**A search over the biaxial strain in the (110) plane for a target density of Mo2N (I4_1/amd)**

This search targets a density of 9.2 g/cm³ (within 0.1 g/cm³) for Mo2N (I4_1/amd) by varying the biaxial strain in the (110) plane. All runs use PET-OMat-S in UPET. For this question I was limited to -1, 0, +1 and +2 %.

I begin at +1 %, where I find 9.4 g/cm³. At this point my result was too high. It is known that stretching a crystal usually lowers its density, so the next setting I chose was +2 %, and it yielded 9.2 g/cm³. The result agrees with 9.2 g/cm³ within the tolerance, which concluded the search. In total I made two runs.